### Selecting among films with (10-10) faces a crystal with a chosen ionisation energy

Here we search 12 films with (10-10) faces for one with an ionisation energy of 4.89 eV, accepting a deviation of 0.09 eV. The calculations, made one candidate at a time, use HSE06@PBE in GPAW. It should be mentioned that the crystal structures were taken from an earlier relaxation with PBE. Earlier calculations have already given the band gap of every candidate. These values are collected in the following table.

```
candidate             crystal structure                     film  band gap (eV)
HgTe(10-10)                      P3_221                   17.8 Å           1.34
AlGa2In3As3P3(10-10)               P31m                   12.3 Å           1.60
SiC(10-10)                     wurtzite         16.1 Å, H-capped           3.51
Na3Sb(10-10)                   P6_3/mmc                    4.6 Å           0.85
Zn3SeS2(10-10)                        –  10 Å, Se at the surface           2.76
BN(10-10)                      wurtzite                    4.4 Å           5.54
GaN(10-10)                     wurtzite                    8.4 Å           2.64
Zn3Te2S(10-10)                        –   11 Å, S at the surface           2.06
NaS(10-10)                        P-62m                    4.4 Å           2.25
AlGa2In3N6(10-10)                  P31m                   15.2 Å           1.62
MgTe(10-10)                    wurtzite                   16.0 Å           3.16
HfSiC2(10-10)                    P6_3mc                    8.8 Å           1.23
```

Within films with (10-10) faces, earlier results show that the ionisation energy is mostly higher when the band gap is larger. This observation guides the choice that follows. To begin with, we calculate HgTe(10-10) and find an ionisation energy of 5.40 eV. We are above the target, so we look for a smaller band gap. The choice falls on Na3Sb(10-10), with 0.85 eV, which gives 3.16 eV. From a straight line through the last two results we estimate a band gap of about 1.23 eV. The best match among the remaining crystals is HfSiC2(10-10) (1.23 eV), for which we find 4.87 eV. With this result we have found the crystal we were looking for, and no further candidates need to be examined.